The aim here is to find the strain along [110] under uniaxial stress at which SiC (zinc blende) has a mean nearest-neighbour distance of 1.8876 Å to within 0.0009 Å. We address this with SevenNet-l3i5 in SevenNet 0.13.0. Runs are available at -3, -1.5, 0, +1.5 and +3 % and at no other settings.

Beginning at 0 %, we find 1.8966 Å. The value so far is too high. Since stretching a crystal usually moves its atoms apart, the next run moved to -1.5 %, which gave 1.8875 Å. This meets the target of 1.8876 Å within the tolerance, which concludes the search. An interpolation between the runs places a value of exactly 1.8876 Å at roughly -1.48 %.